The question is at which pressure the density of TiTaNb2N4 (P4/mmm) reaches 9.65 g/cm³, within 0.01 g/cm³, and PBEsol calculations in GPAW are used to find it. The calculations can only be done at 0, 1.5, 3, 4.5 and 6 GPa, not at values in between.

The first run, at 0 GPa, gives 9.57 g/cm³.

The value so far is too low, and since pressure raises the density, the next setting to try is 1.5 GPa, which gives 9.61 g/cm³.

A straight line through the last two runs reaches the target at about 3.0 GPa. The nearest available setting is 3 GPa, which gives 9.65 g/cm³.

That falls within the tolerance, so no further runs are needed.